At which biaxial strain in the (110) plane does the strain normal to the plane of CoSi2 (fluorite) reach 1.2 %, within 0.1 %? Calculations with PET-MAD-S 1.6 in UPET are used to find it. No settings other than -1.6, -0.8, +0.8 and +1.6 % can be run.

At +1.6 %, the result is −1.7 %. A crystal that is stretched in a plane usually gets thinner across it. With the value too low, +0.8 % is the next setting, and it yields −0.8 %. From the last two runs, a linear estimate gives roughly −0.98 %. The closest setting that can be used is −0.8 %. It yields 0.6 %. The last two results, joined by a straight line, reach the target at about −1.49 %. At −1.6 %, the nearest available setting, the result is 1.2 %. This matches the target within tolerance. Four runs in total.

The following table gives all runs in the order in which they were carried out.

```
strain (%),normal strain (%)
1.6,-1.7
0.8,-0.8
-0.8,0.6
-1.6,1.2
```